Our goal is a crystal with a mean nearest-neighbour distance of 2.358 Å, within 0.030 Å, among 9 crystals of space group P2/m. With PET-OMat-S in UPET, we calculate one candidate at a time until we find one. For each candidate we already know the mean atomic mass, as listed below.

```
candidate   mean atomic mass (u)
Co3Ni4Pd                   64.75
AgAu3Sb                   164.11
Ru3WO8                     51.25
ZrHfNb2O8                  48.63
Ti3SiO8                    24.97
TiTa2NbB4                  68.24
Zr2CrMo5N8                 51.64
Sn4Te2SeS                 105.13
VCrW2N4                    65.83
```

Since earlier results for crystals of space group P2/m show that those with a higher mean atomic mass mostly have a larger mean nearest-neighbour distance, we let the mean atomic mass guide our choice.

As a first candidate we take VCrW2N4, which gives 2.113 Å. Because the value is below the target, we look for a higher mean atomic mass and take Sn4Te2SeS (105.13 u). Its result is 3.035 Å. A straight line through the last two results puts the target at a mean atomic mass of about 76.27 u. Of the candidates left, TiTa2NbB4 is closest, at 68.24 u. It gives 2.285 Å. At this point the search comes to an end without finding the crystal it was meant to find. What we have learned so far, together with the guiding rule, narrows the expected mean atomic mass to the range from 68.24 u to 105.13 u, but no candidate left untried has a value in that range. Of all the crystals computed, TiTa2NbB4 came closest, with 2.285 Å.